### Finding the pressure that gives LaAlO3 (cubic perovskite) a target change in volume per atom

For LaAlO3 (cubic perovskite), I searched for the pressure that brings the change in volume per atom to −4.415 % ± 0.200 %. All runs used WC in GPAW 26.7.0. My runs are restricted to a fixed set of settings, namely 3, 6, 9 and 12 GPa.

At 3 GPa, the first result was −1.384 %.

Because the first result was too high at the extreme setting, only one side of the range is left to search. I took 9 GPa next and obtained −3.869 %.

The direction was right, the step too small. At 12 GPa I obtained −4.998 %.

This search stops without a setting that meets the tolerance. The target of −4.415 % falls between the results of the adjacent settings 9 GPa and 12 GPa, and neither is close enough. The best available is 9 GPa, which gave −3.869 %. A linear estimate between them places the target at about 10.5 GPa.